We look for the biaxial strain in the (010) plane at which SiO2 (C2/c) has an in-plane stress of 1.3 GPa, within 0.1 GPa, using PBE in VASP. We can run the calculations at -1.6, -0.8, +0.8 and +1.6 %, and at no other settings.

The search begins with a run at +0.8 %, which gives 0.7 GPa. So far the result is too low, and more stretching needs more tensile stress. That points to +1.6 % as the next setting. It gives 1.4 GPa. This result is close enough to 1.3 GPa, so we stop here. If we interpolate between the runs, 1.3 GPa itself corresponds to about +1.486 %.